### A search among crystals that contain niobium for a target volume per atom

Among 9 crystals that contain niobium, one with a volume per atom of 16.59 Å³ within 0.20 Å³ is sought. Candidates are calculated one after the other with PBEsol using the unnamed plane-wave code. The table below gives the mean atomic mass of the candidates, known before the search begins.

| candidate | mean atomic mass (u) |
|---|---|
| NbSi2 (P6_422) | 49.7 |
| SrNbO3 (cubic perovskite) | 45.7 |
| Mg2NbN3 (C2/c) | 30.6 |
| Nb4AlC3 (P6_3/mmc) | 54.3 |
| Nb2AsC (P6_3/mmc) | 68.2 |
| NbP (CsCl type) | 61.9 |
| Nb3Tl (Pm-3n) | 120.8 |
| Nb2BiN (R-3m) | 102.2 |
| NbP (WC type) | 61.9 |

For crystals that contain niobium, previous results suggest that the mean atomic mass and the volume per atom tend to rise together: those with a higher mean atomic mass mostly have a larger volume per atom. This serves as a guide in the present search. The first candidate is Nb3Tl, with a volume per atom of 18.41 Å³. To lower the result, a candidate with a lower mean atomic mass is selected, namely Nb2BiN (102.2 u). It yields 16.55 Å³. With this result, the crystal sought has been found, the target of 16.59 Å³ having been met after two runs.